Target: an in-plane stress of 0.36 GPa ± 0.04 GPa for VOF3 (Pnc2). Setting varied: biaxial strain in the (100) plane. Method: PBE+D3(BJ), run in VASP. Only the settings -1.5, -0.75, +0.75 and +1.5 % are available for runs.

The first run, at -0.75 %, gives -0.19 GPa.

+1.5 % is chosen next, because the value is too low and more stretching needs more tensile stress. It gives 0.33 GPa.

This lies within the tolerance of the target, so no further run is needed. Total: two runs.